Of 12 crystals of space group P4/nmm, the one whose maximum zone-centre phonon frequency without LO shift equals 254.2 cm⁻¹ to within 10.0 cm⁻¹ is to be identified. Calculations are done singly, with LDA using VASP.

The candidates and their volume per atom, as obtained in earlier calculations, are as follows.

| candidate | volume per atom (Å³) |
|---|---|
| CaClF | 15.9 |
| YClO | 15.8 |
| SnO | 16.5 |
| NaCuS | 15.6 |
| LiNiBC | 10.4 |
| BaAuTeF | 22.5 |
| BaCuSF | 17.6 |
| KNaTe | 32.2 |
| BaCdAsF | 21.7 |
| BaAgTeF | 22.9 |
| NaAgSe | 20.2 |
| TiAg | 16.0 |

For crystals of space group P4/nmm, previous results indicate that the maximum zone-centre phonon frequency without LO shift is mostly lower when the volume per atom is larger. This is used to order the candidates.

The search began with YClO. Its maximum zone-centre phonon frequency without LO shift came out as 537.0 cm⁻¹.

As the value is too high, the search moved to a larger volume per atom, choosing BaCdAsF (21.7 Å³). The calculation gave 262.1 cm⁻¹.

This identifies the crystal in question, and no further candidates were examined.